Finding a target band gap among crystals of space group Immm that contain oxygen

We looked for a crystal among 10 crystals of space group Immm that contain oxygen whose band gap is 2.6 eV, within 0.1 eV, calculating one candidate at a time using mBJ in VASP 6.6.1. Structures were relaxed with PBEsol first, and the properties were then calculated on those fixed structures with a different method. The table below gives the mean atomic mass of each candidate, which is known beforehand.

| candidate | mean atomic mass (u) |
|---|---|
| Sc2TaNbO8 | 41 |
| Zr2HfTiO8 | 45 |
| HfSi2SnO8 | 40 |
| CsKAg2O2 | 70 |
| Si3GeO8 | 24 |
| SiGeSn6O16 | 45 |
| SiGeSn2O8 | 39 |
| Si2SnCO8 | 26 |
| Mg4CdO5 | 29 |
| Hf3SiO8 | 58 |

The choice is guided by earlier results for crystals of space group Immm that contain oxygen. In these, crystals with a higher mean atomic mass mostly have a smaller band gap. The first candidate is SiGeSn2O8, whose band gap comes out at 3.3 eV. Since the value is too high, the next candidate should have a higher mean atomic mass. That is Zr2HfTiO8, at 45 u, and it yields 3.6 eV. Contrary to the rule of thumb, Zr2HfTiO8 took the value further from the target. The mean atomic mass is evidently not the only factor, so the search carries on. Since the value is too high, the next candidate should have a higher mean atomic mass. That is Hf3SiO8, at 58 u, and it yields 4.7 eV. The result for Hf3SiO8 moved away from the target, against the rule of thumb, so the mean atomic mass is not all that matters. The search continues. Since the value is too high, the next candidate should have a higher mean atomic mass. That is CsKAg2O2, at 70 u, and it yields 2.6 eV. So this is the crystal we were after, and no further candidates need checking.